Screening crystals that contain hafnium for a target volume per atom

This section follows a search through 11 crystals that contain hafnium for a volume per atom of 11.66 Å³, with a tolerance of 0.40 Å³, where each candidate was calculated in turn with PBEsol in VASP.

Known values of the mean atomic mass for all candidates are collected in the following table.

| candidate | structure | mean atomic mass (u) |
|---|---|---|
| Mg4HfTiSe8 | P222_1 | 68.2 |
| Zr3HfNb2N6 | P3m1 | 60.2 |
| HfTi2SiO8 | Pm | 35.9 |
| HfTi3O8 | I-42m | 37.5 |
| SrHfCuO4 | I4mm | 56.2 |
| HfSi7C8 | P3m1 | 29.4 |
| HfTaAl4C5 | R3m | 47.9 |
| Hf9W4S | P6_3/mmc | 169.6 |
| ZrHf2TiO8 | Cm | 52.0 |
| HfCd | P4/nmm | 145.4 |
| HfCoIr2Si4 | Pm | 91.8 |

Among crystals that contain hafnium, a higher mean atomic mass has mostly gone along with a larger volume per atom in earlier results, which served as a guide in this search.

The first candidate is HfSi7C8, whose volume per atom comes out as 10.96 Å³.

As the result falls short of the target, HfTi2SiO8, with a higher mean atomic mass of 35.9 u, is calculated next and gives 10.23 Å³.

Against the expected trend, the result for HfTi2SiO8 lies further from the target, a sign that more than the mean atomic mass matters. The search proceeds. To raise the value, the search moves to a higher mean atomic mass and takes HfTaAl4C5 (47.9 u), which gives 11.40 Å³.

The value is close enough to 11.66 Å³ to identify this crystal as the one sought, after three runs.